# Search for a target elastic constant C33 among crystals of four elements

Among 10 crystals of four elements, we seek one with an elastic constant C33 of 94 GPa within 10 GPa. The elastic constant C33 is calculated for one candidate at a time with MACE-MPA-0 in MACE. For each candidate, the volume per atom has been determined in earlier calculations. These values are collected below.

```
candidate             volume per atom (Å³)
YTiAl2O6 (P4/mmm)                      9.9
HfSnPb2O6 (P4/mmm)                    14.1
RuMoCN (P-6m2)                        10.0
LiSn2BiO6 (P4/mmm)                    13.4
La2Si3N4O3 (P-42_1m)                  13.1
EuAgPdAs2 (P4/nmm)                    21.1
ScGaIn2Te6 (P-6m2)                    33.6
CoPtRuSi6 (I4mm)                      14.7
TaWSiC (R3m)                          13.4
Mg4HgSe2S3 (R3m)                      25.6
```

Earlier results for crystals of four elements show that those with a larger volume per atom mostly have a lower elastic constant C33. This tendency guides the choice of candidates.

1. The initial candidate, Mg4HgSe2S3, returns an elastic constant C33 of 79 GPa.
2. The value lies below the target. The next candidate, EuAgPdAs2, has a smaller volume per atom of 21.1 Å³ and gives 99 GPa.

This crystal is therefore the one sought, and the search ends after two runs.